# Tuning the mean nearest-neighbour distance of Sc2TaVO8 (I-4) by biaxial strain in the (001) plane

Calculations (r2SCAN, the unnamed code) are used to find at which biaxial strain in the (001) plane the mean nearest-neighbour distance of Sc2TaVO8 (I-4) equals 1.881 Å, to within 0.001 Å. No settings other than -1.5, 0, +1.5 and +3 % can be run.

Run 1, at 0 %: 1.868 Å. Because stretching a crystal usually moves its atoms apart, and the value obtained so far is too low, the search was moved to +1.5 %. This run gave 1.875 Å. A straight line through the last two runs reaches the target at about +2.8 %. The nearest available setting, +3 %, gives 1.881 Å. The result lies within the tolerance of the target, so the search was ended after three runs.